Finding the share of Ni replaced by Mn that gives Fe2CoNi3Pt2 (C2/m) a target density of states near the Fermi level

The aim here is to find the share of Ni replaced by Mn at which Fe2CoNi3Pt2 (C2/m) has a density of states near the Fermi level of 0.679 states/eV per atom, within 0.007 states/eV per atom, using r2SCAN calculations in the unnamed code. Structural relaxation was carried out separately, using PBE, before the properties were calculated. Calculations can be carried out only at 0, 33.3, 66.7 and 100 %, so any answer is restricted to these settings.

At 66.7 %, the initial run yields 0.658 states/eV per atom. Since the value is too low and one run gives no sense of direction, 0 % is tried next. The result is 0.544 states/eV per atom. The last step went the wrong way, so the next run is at 100 %, on the other side. It gives 0.678 states/eV per atom. With this value inside the tolerance, the workflow finishes.